At which pressure does Y (hcp) have a density of states near the Fermi level of 1.91 states/eV per atom? A deviation of up to 0.01 states/eV per atom is accepted. The search uses PBE calculations run in Quantum ESPRESSO. Runs are possible only at the following settings: 0, 2, 4 and 8 GPa.

The search starts at 0 GPa. The result is 1.99 states/eV per atom. Step one took the extreme setting. The value came out too high. This leaves settings on a single side. 2 GPa is chosen next. The result is 1.95 states/eV per atom. The last two results define a straight line. It meets the target near 4.0 GPa. The next run is at 4 GPa, the nearest available setting, and gives 1.91 states/eV per atom. The condition is fulfilled. No further runs are needed.

All runs from this protocol are collected in the following table. They appear in the order of execution.

```
pressure (GPa)  DOS within 0.2 eV of the Fermi level (states/eV per atom)
0                                                                    1.99
2                                                                    1.95
4                                                                    1.91
```